# Al2GeSe (I-42d): setting the density through the choice of biaxial strain in the (001) plane

The aim was a density of 3.533 g/cm³ for Al2GeSe (I-42d), to within 0.006 g/cm³, by adjusting the biaxial strain in the (001) plane. The calculations used PBEsol in Quantum ESPRESSO. Calculations can only be run at the following settings: 0, +1, +2 and +3 %.

At 0 %, the calculation gives 3.616 g/cm³. At this point the result is too high. It is known that stretching a crystal usually lowers its density, so the search moves to +1 %. This gives 3.581 g/cm³. Drawing a straight line through the two most recent points puts the target near +2.4 %, so the next run is at +2 %, the closest setting available, and it yields 3.547 g/cm³. Going further in the same direction, at +3 %, the result was 3.517 g/cm³. Neither +2 % nor +3 % gives a result within the tolerance, although the target of 3.533 g/cm³ lies between their results and the two are neighbouring settings. The search therefore ends with no match. The better of the two is +2 %, at 3.547 g/cm³, and a straight line between the results would meet the target near +2.5 %.

The table that follows lists each of the runs described above, in the order in which they were carried out.

```
strain (%)  density (g/cm³)
0                     3.616
1                     3.581
2                     3.547
3                     3.517
```